# Locating the biaxial strain in the (010) plane at which Sc2AlIn3N6 (P1) reaches a set mean nearest-neighbour distance

Question: at which biaxial strain in the (010) plane does the mean nearest-neighbour distance of Sc2AlIn3N6 (P1) reach 2.030 Å, within 0.001 Å? We answer it with calculations using CHGNet 0.3.0 in the chgnet package. The available settings are -1.5, -0.75, 0, +0.75 and +1.5 %. There are no runs at any other setting.

First run, at 0 %: 2.037 Å.

The value so far is too high. Since stretching a crystal usually moves its atoms apart, the next setting to try is -1.5 %, on the side that this points to. It gives 2.029 Å.

That is within the tolerance, so the search stops here.

For exactly 2.030 Å, interpolation between runs gives about -1.313 %.